Finding the biaxial strain in the (001) plane that gives KAl2TlF8 (Cmmm) a chosen density

The question is which biaxial strain in the (001) plane brings the density of KAl2TlF8 (Cmmm) to 4.70 g/cm³ within 0.01 g/cm³. It is answered by runs with PBEsol in VASP 6.6.1. Results can be obtained at -1, 0, +1 and +2 % only.

The search starts at 0 %. The result is 4.63 g/cm³.

So far the value is too low. It is known that stretching a crystal usually lowers its density. This points to -1 % as the next setting. The result is 4.70 g/cm³.

This matches the target of 4.70 g/cm³ within the tolerance. The search stops here.